**Tuning the lattice parameter a of SrO (rock salt) by share of Sr replaced by Mg**

The aim is to find the share of Sr replaced by Mg that gives SrO (rock salt) a lattice parameter a of 5.13 Å, to within 0.03 Å. Runs with PBEsol in Quantum ESPRESSO settle the question. Runs are available only at the following settings: 0, 25, 50 and 75 %.

The first run, at 25 %, gives 4.98 Å. The value is below the target, and a single run cannot tell the direction. A second run at 75 % gives 4.56 Å. The last two runs, joined by a straight line, give an estimate of about 7 %. The next run therefore goes to 0 %, the nearest available setting, giving 5.12 Å. This is close enough to 5.13 Å, so no further runs are needed.

For reference, here are all the runs described above, in the order they were carried out.

| share replaced (%) | a (Å) |
|---|---|
| 25 | 4.98 |
| 75 | 4.56 |
| 0 | 5.12 |